Setting the Debye temperature of TiB2 (P6/mmm) through the share of Ti replaced by Ta

Which share of Ti replaced by Ta brings the Debye temperature of TiB2 (P6/mmm) to 671.37 K within 30.00 K? PBEsol runs in VASP decide it. The settings are limited to 0, 33.3, 66.7 and 100 %.

Beginning at 0 %: 1230.49 K.

Value too high at the extreme setting of the first run. That leaves settings on one side only. Next: 66.7 %, giving 791.39 K.

The last two points, joined by a straight line, give about 85 %. Closest available is 100 %, giving 654.13 K.

This is within tolerance, and the search ends after three runs.

All runs above are tabulated here in order of execution.

```json
[
  {"share replaced (%)": 0, "elastic Debye temperature (K)": 1230.49},
  {"share replaced (%)": 66.7, "elastic Debye temperature (K)": 791.39},
  {"share replaced (%)": 100, "elastic Debye temperature (K)": 654.13}
]
```